Calculations with r2SCAN in the unnamed code are used to find the biaxial strain in the (010) plane at which Ta6NbC7 (Immm) has a density of 13.33 g/cm³, to within 0.04 g/cm³. At settings other than -2, -1, 0, +1 and +2 %, no runs could be done.

The search begins at -1 %, and the result there is 13.69 g/cm³. Up to this point the value was too high. It is known that stretching a crystal usually lowers its density, so the search moved to +1 % and obtained 13.24 g/cm³. With the target between the values at -1 % and +1 %, the next setting is 0 %, which gives 13.46 g/cm³. The search ended without a match. Between the adjacent settings 0 % and +1 % the result passes 13.33 g/cm³, but neither setting is within the tolerance. The best is +1 %, with 13.24 g/cm³, and a straight line between the two points reaches the target at about +0.6 %.

The runs described so far are summarised below in the order in which they were made.

| strain (%) | density (g/cm³) |
|---|---|
| -1 | 13.69 |
| 1 | 13.24 |
| 0 | 13.46 |